Finding the biaxial strain in the (0001) plane that gives YAl3 (P6_3/mmc) a chosen mean nearest-neighbour distance

Goal: a mean nearest-neighbour distance of 2.818 Å for YAl3 (P6_3/mmc), within 0.001 Å, by choosing the biaxial strain in the (0001) plane. Method: PBEsol, run in GPAW. Runs are available only at -3.6, -2.4, -1.2 and 0 %.

We begin at 0 %. The result is 2.830 Å.

So far the value is too high. We know that stretching a crystal usually moves its atoms apart. The search therefore moves to -1.2 %. The result is 2.818 Å. The result is close enough to 2.818 Å. The search is complete after two runs.